# A crystal with the wanted linear thermal expansion coefficient at 300 K among crystals of space group P-4m2 that contain phosphorus

The aim is to find, among 13 crystals of space group P-4m2 that contain phosphorus, one with a linear thermal expansion coefficient at 300 K of 4.4 ×10⁻⁶/K, within 0.1 ×10⁻⁶/K. We calculate the linear thermal expansion coefficient at 300 K for one candidate at a time with PBEsol in VASP 6.6.1.

From earlier calculations, the candidates have the following values of Debye temperature:

| candidate | elastic Debye temperature (K) |
|---|---|
| AlIn3P4 | 329.2 |
| B2PN | 1304.1 |
| Ga4AsP3 | 404.0 |
| Al4AsP3 | 484.0 |
| GaIn3P4 | 319.1 |
| Li2Zn2AsP | 439.5 |
| AlGa2InP4 | 402.3 |
| GaBP2 | 618.8 |
| In4AsP3 | 278.8 |
| AlGa3P4 | 451.4 |
| Ga3InP4 | 388.4 |
| In2AsP | 259.0 |
| InB3P4 | 621.5 |

Since earlier results for crystals of space group P-4m2 that contain phosphorus show a higher Debye temperature mostly going with a smaller linear thermal expansion coefficient at 300 K, the search follows that pattern when choosing candidates.

The first candidate is GaBP2, with a linear thermal expansion coefficient at 300 K of 4.2 ×10⁻⁶/K. That is too low, so next comes a crystal with a lower Debye temperature: Al4AsP3, at 484.0 K. It gives 3.2 ×10⁻⁶/K. With Al4AsP3, the result moved away from the target instead of toward it. The Debye temperature isn't all that counts, so we go on with the search. Since that is too low, we pick Ga3InP4, whose Debye temperature is lower at 388.4 K. Its result is 5.0 ×10⁻⁶/K. Drawing a straight line through the last two points, the target should sit near a Debye temperature of 420.3 K. Ga4AsP3 is nearest among those left, with 404.0 K, and comes out at 5.3 ×10⁻⁶/K. The rule of thumb fails for Ga4AsP3, whose result is further from the target. So the Debye temperature alone isn't enough, and the search continues. Since that is too high, we pick AlGa3P4, whose Debye temperature is higher at 451.4 K. Its result is 4.5 ×10⁻⁶/K. This is the crystal the search was after, found after five runs.